Our task is to find the biaxial strain in the (001) plane at which Ge2SiN4 (I-42d) has a volume per atom of 10.614 Å³, within 0.020 Å³. We shall do this by running PBEsol calculations in GPAW 26.7.0. Only the following settings are available for the runs: -3.6, -2.4, -1.2 and 0 %.

A first run at 0 % returns 10.827 Å³.

So far the value is too high. Since stretching a crystal usually gives it more volume, the next setting to try is -1.2 %, which gives 10.716 Å³.

A linear estimate from the last two runs points to about -2.3 %. The nearest setting we can use is -2.4 %, and it gives 10.604 Å³.

That is close enough to the target of 10.614 Å³, and we can stop.

Here, in order, is the full list of runs that we have just worked through.

```json
[
  {"strain (%)": 0, "volume per atom (Å³)": 10.827},
  {"strain (%)": -1.2, "volume per atom (Å³)": 10.716},
  {"strain (%)": -2.4, "volume per atom (Å³)": 10.604}
]
```